The question is which strain along [0001] under uniaxial stress gives WC (WC type) a c-axis product of resistivity and mean free path of 30.25 ×10⁻¹⁶ Ω m², to within 0.40 ×10⁻¹⁶ Ω m². I answered it with PBE calculations in VASP 6.6.1. Runs are only available at -2.4, -1.2, 0, +1.2 and +2.4 %.

The first run, at 0 %, gives 28.42 ×10⁻¹⁶ Ω m². That is too low, and one run doesn't tell which way to go, so I tried +1.2 %: 26.32 ×10⁻¹⁶ Ω m².

Drawing a straight line through the last two results gives about −1.0 %. At −1.2 %, the closest setting, the result is 30.17 ×10⁻¹⁶ Ω m². That meets the target of 30.25 ×10⁻¹⁶ Ω m² within the tolerance, so no further runs are needed.